Among 11 crystals of space group P3m1, one with an elastic constant C33 of 83.49 GPa is wanted, to within 10.00 GPa. The elastic constant C33 is obtained for each candidate in turn with MACE-MPA-0, using MACE.

The table below gives the volume per atom of each candidate, taken from earlier calculations.

| candidate | volume per atom (Å³) |
|---|---|
| CaZn5CdFe5 | 15.77 |
| Al3P2N | 17.17 |
| GeSnPbC | 22.89 |
| In5Cu6Ag | 18.46 |
| HfVC | 13.49 |
| NbVCN | 10.12 |
| VMoSiC | 11.96 |
| LuScO3 | 12.00 |
| Al5BSb6 | 28.03 |
| Co2NiRh | 11.99 |
| NbGeC2 | 13.08 |

The choice is guided by earlier results for crystals of space group P3m1: within that group, those with a larger volume per atom mostly show a lower elastic constant C33.

Beginning with CaZn5CdFe5, the result is 147.29 GPa.

This is too high, so the next candidate has a larger volume per atom: In5Cu6Ag, with 18.46 Å³. It gives 86.18 GPa.

The search ends with In5Cu6Ag, whose value of 86.18 GPa meets the target of 83.49 GPa.